### Screening crystals that contain calcium for a particular formation energy

Here, 12 crystals that contain calcium are candidates for a formation energy of -3.1904 eV/atom, with a tolerance of 0.0900 eV/atom. Their formation energies are calculated singly with PBE, run in the unnamed plane-wave code, until one fits. For each candidate, the mean nearest-neighbour distance is already known from previous calculations:

```
candidate,structure,mean nearest-neighbour distance (Å)
SrCa3LiGaAs4,Cm,2.70
Ba2SrCa15,C2/m,3.94
CaLaRu2O6,Fm-3m,2.14
CaMnBiAs,I4/mmm,2.87
BaCaGa4,Pmmm,2.82
CaCoPdAs2,I-4m2,2.61
SrCaNb2O6,P4/mmm,2.18
Ba2CaCl6,I4/mmm,2.87
Ca4BiPO,I4mm,2.60
SrCaHf2O6,Amm2,2.12
SrCaSn2O6,I-42m,2.17
Ca2CdHgS4,P3m1,2.62
```

The choice of candidates is guided by a trend seen in earlier results for crystals that contain calcium, in which a larger mean nearest-neighbour distance is mostly accompanied by a higher formation energy.

The first calculation, for Ca4BiPO, yields -1.5967 eV/atom.

Since the value is too high, the next candidate should have a smaller mean nearest-neighbour distance. SrCaHf2O6, with 2.12 Å, gives -3.2529 eV/atom.

This is the crystal the search was meant to find, and it took two runs to reach it.